### SnPbO3 (I4/mcm): finding the biaxial strain in the (001) plane for a given volume per atom

Question: at which biaxial strain in the (001) plane does the volume per atom of SnPbO3 (I4/mcm) reach 13.344 Å³, within 0.020 Å³? Calculations with PBEsol in VASP 6.6.1 answer it. The set of possible settings is fixed. It consists of -1.5, -0.75, 0, +0.75 and +1.5 %.

First run: 0 %, giving 13.470 Å³. Because stretching a crystal usually gives it more volume and the current value is too high, the next setting to try is -1.5 %. This yields 13.243 Å³. From the last two runs, a straight line puts the target at about -0.83 %. At -0.75 % the value is 13.355 Å³. The tolerance is met. The search stops here.